## Finding the biaxial strain in the (001) plane that gives Y3AlO6 (Cm) a specified strain normal to the plane

At which biaxial strain in the (001) plane does the strain normal to the plane of Y3AlO6 (Cm) come to 1.1 %, within 0.1 %? Calculations with PET-OMAD-S, carried out in UPET 0.3.1, are used to answer this. The settings for which runs can be made are limited to -2.4, -1.2, +1.2 and +2.4 %. Values between or beyond these cannot be calculated.

The first run, at +1.2 %, gives −0.6 %.

It is known that a crystal that is stretched in a plane usually gets thinner across it. As the value so far is too low, the next setting lies on the side this indicates, and the run at −1.2 % gives 0.7 %.

Taking the last two runs and assuming a straight line, the target is expected near −1.9 %. The nearest possible setting is −2.4 %, and it gives 1.4 %.

The search ends without a setting that reaches 1.1 % within the tolerance. Between the neighbouring settings −2.4 % and −1.2 % the target is crossed, but neither result is close enough. Of the two, −2.4 % comes closest with 1.4 %. Interpolating linearly gives about −1.9 %.

The table below summarises every run described so far, arranged in the order of execution.

| strain (%) | normal strain (%) |
|---|---|
| 1.2 | −0.6 |
| −1.2 | 0.7 |
| −2.4 | 1.4 |